The aim here is to find the biaxial strain in the (001) plane at which Mg5ZnO6 (Cmmm) has a band gap of 2.538 eV, give or take 0.010 eV. Each run uses LDA in CP2K. The available settings are limited to -1, -0.5, 0, +0.5 and +1 %.

First up is -1 %, giving 2.754 eV. Run one used an extreme setting, and its value was too high. That leaves settings on one side only, and -0.5 % comes next, giving 2.697 eV. A linear estimate from the last two runs points to about +0.89 %. The closest setting we can use is +1 %, and it gives 2.533 eV. That falls within tolerance, which finishes the search in three runs.